Among 12 crystals of three elements, one with a longitudinal speed of sound of 4.65 km/s, within 0.20 km/s, is sought. The longitudinal speed of sound is calculated for one candidate at a time at the PET-MAD-S 1.6 level with UPET.

For every candidate, the mean atomic mass is already available and is listed below.

\begin{tabular}{lrr}
\hline
candidate & structure & mean atomic mass (u) \\
\hline
TaVRu2 & P4/mmm & 109 \\
In5As3P2 & R3m & 86 \\
Lu4SeS3 & Pm-3m & 109 \\
WMo2C3 & R32 & 69 \\
TiMoN2 & P-3m1 & 43 \\
Nb6CN5 & P2/m & 53 \\
Y2InN3 & P-3m1 & 56 \\
AlInO3 & P6\_3/mmc & 38 \\
MgPbS2 & P4/mmm & 74 \\
In2AsP & P2\_1/m & 84 \\
WMoO6 & P4/mmm & 47 \\
Al2SbAs & P3m1 & 63 \\
\hline
\end{tabular}

Candidates are selected on the basis that, for crystals of three elements, earlier results mostly link a higher mean atomic mass with a lower longitudinal speed of sound. Calculation of the first candidate, In2AsP, gives 4.22 km/s. Since this result is too low, a crystal with a lower mean atomic mass is selected next: MgPbS2, with 74 u, which gives 4.54 km/s. With this value, the target of 4.65 km/s is reached, and this crystal was taken as the answer after two runs.